## Finding a wanted formation energy among crystals that contain titanium

This section looks for a formation energy of -3.056 eV/atom among 10 crystals that contain titanium, with a tolerance of 0.100 eV/atom. Calculations use SevenNet-l3i5 in SevenNet and are done one by one.

The table below gives the known mean atomic mass for each candidate.

| candidate | structure | mean atomic mass (u) |
|---|---|---|
| ZrHf2TiN4 | I-4m2 | 69 |
| Sr2TiSi2O8 | P4bm | 31 |
| TiSiGe | P2/c | 50 |
| ZrHfTi2Pb4O12 | I4mm | 69 |
| Ti2NbN3 | Immm | 38 |
| TiCrSb2 | P-3m1 | 86 |
| TiZnAu6 | P4/mmm | 162 |
| TiTaO4 | I4_1md | 49 |
| BaTiAl2O6 | P4/mmm | 34 |
| HfTi2Pb3O9 | P4mm | 69 |

Earlier data on crystals that contain titanium show a trend. A higher mean atomic mass mostly comes with a higher formation energy.

1. The search begins with ZrHfTi2Pb4O12. The calculated formation energy is -2.409 eV/atom.
2. Too high. Next is TiTaO4, whose mean atomic mass is lower at 49 u. The result is -2.862 eV/atom.
3. A linear estimate from the last two results gives a mean atomic mass of about 40 u. The closest remaining candidate is Ti2NbN3 (38 u), which gives -1.502 eV/atom.
4. This goes against the rule of thumb: Ti2NbN3 moved the value away from the target. So the mean atomic mass alone does not decide it. We continue. To bring the value down, a crystal with a lower mean atomic mass is chosen. This is Sr2TiSi2O8 (31 u), which gives -2.999 eV/atom.

This crystal matches the target. No further candidates are needed.